The change in volume per atom of LiAuH2S2 (Pm) is to reach −24.43 %, within 0.80 %, by choice of the pressure. Runs use PBEsol in VASP 6.6.1. The settings open to calculation are 3, 6, 9 and 12 GPa, and no others.

A first run at 3 GPa yields −8.92 %. Because the first run, at the end of the range, already came out too high, the search moves to the remaining side and continues with 9 GPa: −21.46 %. Right direction, too short a step. The next run, at 12 GPa, gives −24.35 %. That is close enough to the target, so the search stops here.

For reference, the complete sequence of runs is tabulated below.

| pressure (GPa) | change in volume (%) |
|---|---|
| 3 | −8.92 |
| 9 | −21.46 |
| 12 | −24.35 |